## Searching over the biaxial strain in the (100) plane for a wanted maximum zone-centre phonon frequency without LO shift of WMo (Cmmm)

The task is to find the biaxial strain in the (100) plane at which WMo (Cmmm) has a maximum zone-centre phonon frequency without LO shift of 220 cm⁻¹. A deviation of 2 cm⁻¹ is allowed. Each run uses r2SCAN in VASP 6.6.1. Settings in between cannot be run. The allowed settings are 0, +0.8, +1.6 and +2.4 %.

At 0 %, the first run gives 251 cm⁻¹. The first run was made at an extreme setting. Its result was too high. That leaves only the settings on one side. The next choice is +0.8 %, which gives 241 cm⁻¹.

By a straight line through the last two points, the target lies at about +2.48 %. We run at +2.4 %, the nearest setting. This gives 221 cm⁻¹. The tolerance is met. The search took three runs in total.

All runs just described are gathered in the table below. Read it from top to bottom to follow the order of the work.

```
strain (%),"max. phonon at Γ, no LO shift (cm⁻¹)"
0,251
0.8,241
2.4,221
```